Which of 11 crystals of space group P4/mmm has a mean nearest-neighbour distance of 2.195 Å, within 0.010 Å? We calculate the mean nearest-neighbour distance for one candidate at a time, using vdW-DF-cx in SIESTA 5.4.2. The mean atomic mass of every candidate is known beforehand and is shown below.

<table>
<tr><th>candidate</th><th>mean atomic mass (u)</th></tr>
<tr><td>CuIr</td><td>127.9</td></tr>
<tr><td>Ba2ZrPbO6</td><td>66.9</td></tr>
<tr><td>Ba2HfPbO6</td><td>75.6</td></tr>
<tr><td>ScGaN2</td><td>35.7</td></tr>
<tr><td>Zr2CN</td><td>52.1</td></tr>
<tr><td>ScAlN2</td><td>25.0</td></tr>
<tr><td>Ca2TaAlO6</td><td>38.4</td></tr>
<tr><td>Ba2TiPbO6</td><td>62.6</td></tr>
<tr><td>CaCuO2</td><td>33.9</td></tr>
<tr><td>SrNb2PbO6</td><td>57.7</td></tr>
<tr><td>SrCaSn2O6</td><td>46.1</td></tr>
</table>

A trend from earlier results guides the choice. Among crystals of space group P4/mmm, those whose mean atomic mass is higher mostly have a mean nearest-neighbour distance that is larger. The search opens with Ba2HfPbO6, whose mean nearest-neighbour distance turns out to be 2.264 Å. We are above the target, so the next crystal should have a lower mean atomic mass. Ba2TiPbO6 fits, with 62.6 u, and gives 2.189 Å. This is within the tolerance of the target, so this crystal is the one we were looking for.